For TiVSi4 (F222), I searched for the biaxial strain in the (001) plane that sets its in-plane stress to 4.467 GPa, within 1.000 GPa, using PBEsol in Quantum ESPRESSO 7.5. I could only run the calculations at -3, -1.5, +1.5 and +3 %, so the answer has to come from those settings.

I began with -1.5 %, which gives -6.178 GPa.

So far the value was too low. It is well established that more stretching needs more tensile stress, so the next setting to try was +3 %, and it gave 9.342 GPa.

By a straight line through the last two points, the target should lie around +1.6 %. At +1.5 %, the nearest setting, the result is 5.143 GPa.

That is close enough to the target of 4.467 GPa, so the search ends after three runs.

For completeness, here are all the runs described above, in the order I made them.

| strain (%) | in-plane stress (GPa) |
|---|---|
| -1.5 | -6.178 |
| 3 | 9.342 |
| 1.5 | 5.143 |